Finding the share of Mg replaced by Cd that gives MgZnO2 (P3m1) a target mean nearest-neighbour distance

For MgZnO2 (P3m1), the share of Mg replaced by Cd is varied until the mean nearest-neighbour distance reaches 2.0146 Å within 0.0020 Å. All runs use PBEsol in Quantum ESPRESSO 7.5. Runs are available only at the following settings: 0, 33.3, 66.7 and 100 %.

Starting at 0 %, the run returns 1.9707 Å.
With the first run at an end of the range and its value too low, only one direction is left to explore. The workflow continues with 33.3 %: 1.9827 Å.
The direction was right, the step too small. Continuing to 66.7 % gives 1.9975 Å.
The result moved toward the target but fell short, so the next run is at 100 %, further on. It gives 2.0154 Å.
This value is close enough to the target, and the search stops here.
Exactly 2.0146 Å would follow at about 98.5 %, by interpolation between the runs.